The task was to find the share of Al replaced by Ga at which the band gap of AlN (wurtzite) reached 3.12 eV, within 0.10 eV. This was answered with calculations using HSE06 in VASP 6.6.1. Before these calculations, the structures were relaxed with r2SCAN. Only the settings 0, 25, 50, 75 and 100 % were accessible to the calculations.

The first run, at 50 %, gave 4.29 eV.

This came out too high, but one run alone did not show the direction, so a second run followed at 0 %, giving 5.63 eV.

Drawing a straight line through the last two results gave about 94 % for the target. The run at 100 %, the nearest possible setting, gave 3.19 eV.

With this result inside the tolerance, the search was complete after three runs.

All runs made so far are collected in the following table in the order they were carried out.

| share replaced (%) | band gap (eV) |
|---|---|
| 50 | 4.29 |
| 0 | 5.63 |
| 100 | 3.19 |